## Targeting a given maximum zone-centre phonon frequency without LO shift within crystals of space group P-3m1

Target: a maximum zone-centre phonon frequency without LO shift of 618 cm⁻¹ within 20 cm⁻¹, among 12 crystals of space group P-3m1. Each candidate was calculated individually with PET-MAD-S 1.6 using UPET. Values of the volume per atom from earlier calculations are collected below for all candidates.

```
candidate	volume per atom (Å³)
Zr2MoN3	11.454
Ge2PbSe3	24.776
Sn3TeS2	27.148
AgAuPd6Sn4	17.412
Cd2PbSe2S	23.983
Zr3C2	16.003
W2MoO9	13.655
RbAgI2	37.177
AlIn2AsP2	19.805
Mg3P2	19.392
Sc2InN3	11.695
HfNbAlC	15.415
```

Earlier results for crystals of space group P-3m1 show that those with a larger volume per atom mostly have a lower maximum zone-centre phonon frequency without LO shift. This trend guided the choice of candidates.

For Ge2PbSe3, the first candidate, the calculated maximum zone-centre phonon frequency without LO shift is 184 cm⁻¹. To raise the result, a candidate with a smaller volume per atom was selected: Sc2InN3, with 11.695 Å³. It gives 652 cm⁻¹. From a straight line through the previous two results, the target corresponds to a volume per atom of about 12.645 Å³. W2MoO9, at 13.655 Å³, is nearest among those left. Its result is 970 cm⁻¹. Against the rule of thumb, W2MoO9 lies further from the target. Other factors than the volume per atom evidently matter. The search continues. To lower the result, a candidate with a larger volume per atom was selected: Cd2PbSe2S, with 23.983 Å³. It gives 222 cm⁻¹. Linear estimate: a volume per atom of about 18.515 Å³. Nearest remaining candidate: Mg3P2, with 19.392 Å³. Result: 346 cm⁻¹. The result is too low. The next candidate, HfNbAlC, has a smaller volume per atom (15.415 Å³) and gives 622 cm⁻¹. This crystal is the one sought, and the search ends after six runs.